This search varies the share of Zn replaced by Mg for ZnCdTe2 (P-4m2) until its volume per atom comes within 0.10 Å³ of 32.33 Å³. Each run uses PBEsol in VASP. Runs are possible only at 0, 25, 50, 75 and 100 %.

The first try uses 75 % and yields 33.06 Å³. The value is too high. To learn which way it moves, we run at 100 % as well and obtain 33.79 Å³.

The last two runs, joined by a straight line, point to about 50 %. The next run, at 50 %, the nearest available setting, gives 32.35 Å³. The result is close enough to the target of 32.33 Å³. The search stops here.